## Selection of a crystal with a specified density from crystals of space group Imm2

It was to be determined which of 8 crystals of space group Imm2 has a density of 6.1 g/cm³ within 0.1 g/cm³. Candidates were calculated one after the other using SIESTA at the BLYP+D3(BJ) level. The mean atomic mass, already known for each candidate, is listed in the following table.

```
candidate   mean atomic mass (u)
Sr6GeSnO2                   74.9
Sr6SiGeO2                   65.8
NaNO2                       17.2
Cd3TeSeS                    96.0
Mg2Pb3SeS4                  87.7
Sr6GeCO2                    64.2
Zn3TeSeS                    72.5
Mg3TeSeS                    51.9
```

Earlier results for crystals of space group Imm2 show that those with a higher mean atomic mass mostly have a higher density. This is used to guide the choice of candidates. The calculations began with Sr6SiGeO2, whose density came out as 4.3 g/cm³. A result below the target was obtained, so Mg2Pb3SeS4 was selected, having a higher mean atomic mass of 87.7 u. The calculation gave 6.1 g/cm³. The target of 6.1 g/cm³ is thus met within the tolerance, and the search is concluded after two runs.